**On finding a specified elastic constant C33 among crystals that contain vanadium**

Calculations with PET-OMat-S in UPET are used to find, among 13 crystals that contain vanadium, one with an elastic constant C33 of 212.5 GPa within 10.0 GPa. Each calculation treats a single candidate.

Values of the formation energy are available for every candidate from prior calculations. They are given in the table.

| candidate | structure | formation energy (eV/atom) |
|---|---|---|
| Ta2NbVSi2 | P3m1 | 0.03 |
| Zr2VCN2 | P-3m1 | −1.20 |
| Ta6V7 | R-3m | −0.08 |
| VCr3Si4 | R3 | −0.32 |
| NbVSi2 | R-3m | −0.12 |
| V3In3N8 | P-6 | −0.23 |
| VMoC2 | R-3m | −0.20 |
| VAg8 | I4/mmm | 0.14 |
| VCu3 | P4/mmm | 0.06 |
| TiV3Cr8 | P-4m2 | 0.00 |
| V2AgSb3 | P-4m2 | 0.09 |
| VCrSiC | R3m | −0.32 |
| VMnSbAs | P3m1 | −0.13 |

Earlier results for crystals that contain vanadium show that those with a higher formation energy mostly have a lower elastic constant C33. This guides the choice of the next candidate.

For VCr3Si4, the first candidate, the calculation gives 321.0 GPa. The value lies above the target. Choosing a higher formation energy, the next candidate is TiV3Cr8 at 0.00 eV/atom, giving 276.6 GPa. The result exceeds the target. The next candidate is therefore VAg8, whose formation energy is higher at 0.14 eV/atom. Its result is 93.7 GPa. A straight line through the two latest results reaches the target at a formation energy near 0.05 eV/atom. With 0.06 eV/atom, VCu3 is the nearest remaining candidate and gives 213.0 GPa. This crystal is therefore the one sought, and the search ends.